Finding a target change in volume per atom among point defects in crystals that contain tantalum

Among 16 point defects in crystals that contain tantalum, we want one whose change in volume per atom is 1.39 %, within 0.10 %. The change in volume per atom is calculated for each candidate in turn, with rev-vdW-DF2 in VASP.

Earlier calculations give the following distance to the site's neighbours for each candidate.

```
candidate   crystal structure                      defect  mean distance to neighbours (Å)
TaTeSe                  P-6m2  Nb-doped, cell of 24 atoms                            2.807
TaWSe2S2                 P3m1  Cl-doped, cell of 24 atoms                            2.507
TaW3Te2S6                P3m1                    12.5% Sb                            2.797
TaMoSe2S2               P-6m2  Cl-doped, cell of 24 atoms                            2.575
ZrTaTe4                 P-3m1  Nb-doped, cell of 24 atoms                            2.827
TaWMo2Se8               P-6m2  Cr-doped, cell of 36 atoms                            2.467
TaTeS                   P-6m2                      25% Nb                            2.797
TaMoSe3S                 P3m1  Br-doped, cell of 24 atoms                            2.631
TiTaTe4                 P-3m1  Hf-doped, cell of 24 atoms                            2.835
TaMoTe2Se2              P-6m2                     12.5% P                            2.458
TaWMo2S8                 P3m1                    4.17% Sb                            2.949
TaMoS4                  P-6m2  Cl-doped, cell of 24 atoms                            2.497
TaWSeS3                  P3m1  As-doped, cell of 24 atoms                            2.573
TaMo3Se3S5               P3m1                    11.1% In                            2.644
HfTaSe4                 P-3m1  As-doped, cell of 24 atoms                            2.649
TaNbTe2SeS               P3m1   N-doped, cell of 36 atoms                            2.033
```

For point defects in crystals that contain tantalum, earlier results point to a trend: the distance to the site's neighbours and the change in volume per atom mostly rise together. So a larger distance to the site's neighbours suggests a larger change in volume per atom, and we pick accordingly.

1. The first candidate is Cl-doped TaMoSe2S2, and its change in volume per atom comes out at 0.42 %.
2. Since the value is too low, we try TaW3Te2S6 with 12.5% Sb, which has a larger distance to the site's neighbours of 2.797 Å. Result: -0.56 %.
3. The result for TaW3Te2S6 with 12.5% Sb moved away from the target, against the rule of thumb, so distance to the site's neighbours is clearly not the whole story. We carry on. We fell short, so the next pick has a larger distance to the site's neighbours. That is TaWMo2S8 with 4.17% Sb, with 2.949 Å, giving 1.36 %.

The search is done, since this crystal is the match. Total: three runs.